Search for a chosen effective electron mass among crystals that contain zinc

An effective electron mass of 0.32 mₑ, within 0.02 mₑ, is sought among 13 crystals that contain zinc. Candidates are calculated one after another with PBE in VASP. The band gap of every candidate is known from earlier calculations. It is listed in the following table.

\begin{tabular}{lrr}
\hline
candidate & structure & band gap (eV) \\
\hline
Zn5BeO6 & P31m & 1.23 \\
Zn4TeSe2S & Aem2 & 1.11 \\
Rb2CaZnBr6 & Fm-3m & 2.58 \\
Mg3Zn2CdS6 & P3m1 & 1.91 \\
Zn3SO2 & Imm2 & 0.49 \\
Mg3ZnO4 & Pm-3m & 2.12 \\
ZnO & P6\_3mc & 0.65 \\
ZnBeCdS3 & P3m1 & 1.75 \\
Zn3SiO5 & P4/nmm & 1.74 \\
ZnTl2Cl4 & P2\_1 & 3.98 \\
ZnBeCd3Te4Se & C222 & 0.87 \\
ZnSO4 & F-43m & 4.24 \\
MgZnSi2O6 & Pmc2\_1 & 4.38 \\
\hline
\end{tabular}

For crystals that contain zinc, earlier results link a larger band gap with a larger effective electron mass in most cases. The choice of the next candidate followed this rule. Mg3Zn2CdS6 is calculated first. Its effective electron mass comes out as 0.20 mₑ. The value is too low. The search moves to a larger band gap. Rb2CaZnBr6, with 2.58 eV, gives 0.32 mₑ. This crystal is therefore the one sought.